## Finding a target elastic constant C33 among crystals that contain lead

In this exercise I search 8 crystals that contain lead for an elastic constant C33 of 81.88 GPa, within 3.00 GPa, calculating one candidate at a time with rev-vdW-DF2 in CP2K.

For each candidate, the formation energy is known from earlier work, and I collect the values in the following table.

\begin{tabular}{lrr}
\hline
candidate & structure & formation energy (eV/atom) \\
\hline
Si3Ge5Pb2 & I-4m2 & 0.2006 \\
Ag2PbSbI & P3m1 & -0.1302 \\
PbS & rock salt & -0.7208 \\
Sn2Pb2TeSe2S & P4/mmm & -0.5082 \\
Pb2TeS & P4/mmm & -0.4882 \\
ZnPb3Se3S & R3m & -0.4630 \\
Ag2PbBiI & P3m1 & -0.0545 \\
SiPbC2 & P-6m2 & 1.5891 \\
\hline
\end{tabular}

For crystals that contain lead, a higher formation energy has mostly gone with a lower elastic constant C33 in earlier results, and this guides my choice. For Ag2PbBiI, the first candidate, I get an elastic constant C33 of 38.32 GPa. The result is below the target. I therefore choose PbS, with a lower formation energy of −0.7208 eV/atom, and get 79.97 GPa. With this result I have found the crystal I was looking for.